Here's a search for the pressure at which Al3InN4 (Pm-3m) has a minimum direct gap of 4.948 eV (tolerance 0.020 eV). All runs are HSE06@PBE, done in GPAW 26.7.0. The crystal structures were relaxed beforehand with a different method, LDA. Keep in mind that runs are only possible at 0, 3, 6 and 9 GPa, so the answer has to be one of those settings.

At 3 GPa, the first calculation comes out at 4.845 eV. The value is below the target, but a single run doesn't show the direction. A second run at 6 GPa gives 4.958 eV. Good enough, as it's inside the tolerance, and the search ends there. Interpolated between the runs, the setting for exactly 4.948 eV is about 5.73 GPa.